# Which shear strain between [100] and [010] brings WMoC2 (Pmm2) to the wanted mean nearest-neighbour distance

Here is how I looked for the shear strain between [100] and [010] that brings the mean nearest-neighbour distance of WMoC2 (Pmm2) to 2.173 Å, within 0.002 Å. All runs used PBEsol in VASP. For the setting itself, the options are limited to 0, +1.12, +2.25 and +3.38 %.

The first run, at 0 %, gave 2.185 Å. After the first result came back too high at an end of the range, the search could only go one way. +2.25 % was next in line and returned 2.167 Å.

Drawing a straight line through the last two results puts the target near +1.5 %, so I went to the closest setting, +1.12 %, and got 2.177 Å. Neither of the adjacent settings +1.12 % and +2.25 % gets within the tolerance, although 2.173 Å lies between what they give. The best of them is +1.12 %, with 2.177 Å. By linear interpolation the target would be reached at about +1.6 %, which is not one of the available settings.

The table that follows lists the same runs again, in the order in which they were made.

```
strain (%),mean nearest-neighbour distance (Å)
0,2.185
2.25,2.167
1.12,2.177
```